# Pressure required for a given band gap of SiAsCl (Ima2)

The target is a band gap of 0.76 eV for SiAsCl (Ima2), to within 0.01 eV. The setting varied is pressure, and each run uses PBE+D3(BJ) in CP2K. Runs exist for 0, 0.5, 1 and 1.5 GPa only.

At 0 GPa, the starting point, the result is 0.95 eV. Too high a value at the very first setting, which lies at one end of the range, leaves settings on one side only. Of these, 0.5 GPa is tried next and gives 0.85 eV.

Drawing a straight line through the two latest results puts the target near 0.95 GPa. At 1 GPa, the nearest setting, the result is 0.76 eV. That result meets the target of 0.76 eV within the tolerance, so no further runs are needed.